We ask at which pressure the lattice parameter a of WMo2O9 (P-3m1) reaches 5.362 Å, within 0.003 Å, and answer this with PBEsol calculations in the unnamed code. Runs are available at 0, 2.5, 5 and 7.5 GPa and at no other settings.

Beginning at 7.5 GPa, we find 5.309 Å.
The value so far is too low. Since pressure usually shortens the lattice parameters, the next run moved to 5 GPa, which gave 5.326 Å.
A straight line through the last two runs reaches the target at about -0.3 GPa. The nearest available setting is 0 GPa, which gives 5.363 Å.
That result lies within the tolerance, and no further runs were needed. The search took three runs in total.

The table below lists all of the runs described above, in the order in which they were carried out.

```
pressure (GPa)  a (Å)
7.5             5.309
5               5.326
0               5.363
```